This section searches 10 films with (010) faces that contain oxygen for an ionisation energy of 7.4 eV ± 0.1 eV. Calculations use WC in SIESTA, one candidate at a time. The calculations use structures previously relaxed with PBE.

Table: band gap per candidate, from earlier calculations.

```
candidate,crystal structure,film,band gap (eV)
Bi4PClO4(010),C2/m,7.8 Å,1.0
Mg2ZnCdO4(010),Cm,6.7 Å,1.8
Ge2N2O(010),Cmc2_1,8.8 Å,1.5
ZrHfO4(010),Cmmm,10.4 Å,2.8
SiGeO4(010),Pc,14.3 Å,2.9
Mg2ZnO3(010),Immm,8.6 Å,2.6
ZrGeO4(010),P2_1/m,7.4 Å,3.2
NaCuO2(010),C2/m,6.9 Å,0.4
AlInCu2O4(010),C2/m,6.2 Å,0.5
HfTiO4(010),P2_1/m,7.3 Å,3.4
```

Earlier results for films with (010) faces that contain oxygen show that those with a larger band gap mostly have a higher ionisation energy. This guides the choice of candidates.

The first candidate is ZrGeO4(010). Its ionisation energy is 7.0 eV. Too low. Next candidate with a larger band gap: HfTiO4(010) (3.4 eV), result 7.3 eV. This is the crystal being searched for, and the search ends.